This search goes through 10 crystals of space group P3m1, one at a time, until one shows an effective electron mass of 0.16 mₑ within 0.01 mₑ. Method: LDA in VASP 6.6.1. Relaxation was done separately, with PBE+D3(BJ), ahead of these calculations.

Each candidate and its minimum direct gap, computed earlier:

| candidate | minimum direct gap (eV) |
|---|---|
| WMoSeS3 | 1.1 |
| W4Te3Se5 | 1.0 |
| AlGaTe2 | 0.8 |
| ScInSe3 | 0.8 |
| Mo2Se3S | 1.2 |
| PtSn2SeS5 | 1.2 |
| LiAuIBr | 0.5 |
| Al8Te3Se3S2 | 1.1 |
| Al4TeSeS2 | 0.9 |
| Sn3Se2S4 | 1.0 |

Among crystals of space group P3m1, a larger minimum direct gap has mostly gone with a larger effective electron mass in earlier results, so that guides which candidate to try.

First candidate: Mo2Se3S, with an effective electron mass of 0.53 mₑ. The value lies above the target. A smaller minimum direct gap is called for, and ScInSe3, at 0.8 eV, gives 0.16 mₑ. The search ends here, with this crystal as the answer.